Searching crystals that contain molybdenum for a target formation energy

The search covers 15 crystals that contain molybdenum. The goal is a formation energy of -2.6240 eV/atom within 0.0900 eV/atom, calculated for each candidate in turn with r2SCAN+D3(BJ) in the unnamed code.

The table gives the mean atomic mass, already known, for every candidate.

```json
[
  {"candidate": "VWMo2S8", "structure": "Imm2", "mean atomic mass (u)": 57},
  {"candidate": "TaWMoS6", "structure": "Cm", "mean atomic mass (u)": 73},
  {"candidate": "Mo5Te2Se8", "structure": "Cm", "mean atomic mass (u)": 91},
  {"candidate": "WMo3S8", "structure": "Pmm2", "mean atomic mass (u)": 61},
  {"candidate": "MoN", "structure": "P6_3/mmc", "mean atomic mass (u)": 55},
  {"candidate": "TaMoSe2S2", "structure": "P-6m2", "mean atomic mass (u)": 83},
  {"candidate": "W2MoSeS5", "structure": "Cm", "mean atomic mass (u)": 78},
  {"candidate": "MoSiSn", "structure": "P3_212", "mean atomic mass (u)": 81},
  {"candidate": "MoTeSe", "structure": "P-6m2", "mean atomic mass (u)": 101},
  {"candidate": "ZrMo2O8", "structure": "P-3m1", "mean atomic mass (u)": 37},
  {"candidate": "NbMoS4", "structure": "C2/m", "mean atomic mass (u)": 53},
  {"candidate": "VMo3Te5S3", "structure": "Pm", "mean atomic mass (u)": 89},
  {"candidate": "ZrWMoO8", "structure": "P3m1", "mean atomic mass (u)": 45},
  {"candidate": "W2MoSi6", "structure": "C222", "mean atomic mass (u)": 70},
  {"candidate": "Mo2SeS3", "structure": "Pm", "mean atomic mass (u)": 61}
]
```

Earlier results for crystals that contain molybdenum show that a higher mean atomic mass mostly goes with a higher formation energy. We use this to choose the next candidate.

First you compute VMo3Te5S3 and get -0.5187 eV/atom.

The value is too high. Next is ZrWMoO8, whose mean atomic mass of 45 u is lower, and the result is -2.5857 eV/atom.

That matches the target of -2.6240 eV/atom, and the search ends after two runs.